Selecting among point defects in crystals that contain indium by defect formation energy

Goal: a defect formation energy of 4.69 eV, within 0.20 eV, among 12 point defects in crystals that contain indium. Candidates are run singly with SevenNet-l3i5 in SevenNet. For each candidate, the outward shift of the neighbours is available from earlier calculations. The values are as follows.

| candidate | crystal structure | defect | mean outward shift of neighbours (Å) |
|---|---|---|---|
| ScAlIn3N5 | R3m | N vacancy (site 1 of 5), cell of 29 atoms | 0.08 |
| InAg3 | P-3m1 | In vacancy, cell of 35 atoms | -0.07 |
| In3AsP2 | P3m1 | P vacancy (site 2 of 2), cell of 23 atoms | -0.12 |
| In2O3 | Pbcn | O vacancy (site 1 of 2), cell of 39 atoms | 0.00 |
| BaInAuAs2 | P3m1 | Ba vacancy, cell of 29 atoms | 0.02 |
| Ac3In | P6_3/mmc | In vacancy, cell of 23 atoms | 0.06 |
| AlGaInP3 | Cm | Al-on-P antisite (next to 2 Al, 1 Ga and 1 In), cell of 36 atoms | 0.15 |
| Al3InN4 | Pm-3m | Al vacancy, cell of 31 atoms | 0.21 |
| Al2In3P5 | R3m | Al vacancy (site 1 of 2), cell of 29 atoms | -0.05 |
| GaInO3 | P6_3/mmc | Ga vacancy, cell of 29 atoms | 0.16 |
| GaInP2 | R3m | P vacancy (next to 3 Ga and 1 In), cell of 27 atoms | 0.07 |
| In2AsP | P-4m2 | As-on-In antisite, cell of 32 atoms | -0.12 |

For point defects in crystals that contain indium, earlier results link a larger outward shift of the neighbours to a higher defect formation energy in most cases. This trend guides which candidate comes next.

Starting with the O vacancy in In2O3, the calculated defect formation energy is 3.89 eV. The result is below target. Next is the Ba vacancy in BaInAuAs2, with a larger outward shift of the neighbours of 0.02 Å, giving 3.24 eV. The Ba vacancy in BaInAuAs2 shifted the value the wrong way. Outward shift of the neighbours does not account for everything here. The N vacancy in ScAlIn3N5 follows, chosen for its larger outward shift of the neighbours of 0.08 Å. Result: 3.98 eV. Estimating linearly, the target corresponds to an outward shift of the neighbours of about 0.14 Å. The Al-on-P antisite in AlGaInP3, at 0.15 Å, is run next and gives 2.50 eV. The result for the Al-on-P antisite in AlGaInP3 moved away from the target, against the rule of thumb. Outward shift of the neighbours is not the only factor. To raise the value, the Al vacancy in Al3InN4 (outward shift of the neighbours 0.21 Å, so larger) is tried: 4.72 eV. The result lies within the tolerance, so the search stops at this crystal.